The question is which of the 13 films with (010) faces reaches a work function of 3.661 eV within 0.040 eV. Each candidate gets its own calculation with PBE in the unnamed code. Earlier calculations provide the mean nearest-neighbour distance of every candidate. The table shows them.

| candidate | crystal structure | film | mean nearest-neighbour distance (Å) |
|---|---|---|---|
| Hf3CoPd2Ge3(010) | Amm2 | 17.7 Å | 2.59 |
| Mg3Zn4Cu2O9(010) | – | 15 Å, Cu at the surface | 1.95 |
| TiVO4(010) | Pmn2_1 | 7.4 Å | 1.82 |
| Ti2SiGe(010) | C2/m | 5.5 Å | 2.64 |
| NbWMo2(010) | Cmm2 | 4.5 Å | 2.57 |
| Si3Ge4SnPbC(010) | Cm | 5.8 Å | 2.30 |
| Pd2W10Si15Ge3(010) | – | 12 Å, Pd at the surface | 2.57 |
| Al5Cu3Rh2(010) | Cm | 8.2 Å | 2.48 |
| ZrTi7N4(010) | Amm2 | 3.5 Å | 2.03 |
| Li2TiCoO4(010) | C2/m | 7.4 Å | 1.93 |
| CoAs(010) | Pnma | 5.2 Å | 2.27 |
| Mg3ZnIn2(010) | P-62m | 14.9 Å | 2.99 |
| HfVSi4(010) | Amm2 | 8.9 Å | 2.49 |

Among films with (010) faces, those with a larger mean nearest-neighbour distance mostly have a smaller work function. Earlier results show this. The search uses it. The first calculation, for Si3Ge4SnPbC(010), gives 4.484 eV. The result is above the target, so a crystal with a larger mean nearest-neighbour distance comes next. This is Ti2SiGe(010), with 2.64 Å. Its result is 4.075 eV. A linear estimate from the last two results gives a mean nearest-neighbour distance of about 2.98 Å. The nearest remaining candidate is Mg3ZnIn2(010), with 2.99 Å. Its result is 3.636 eV. This crystal is the one sought. No further candidates need checking.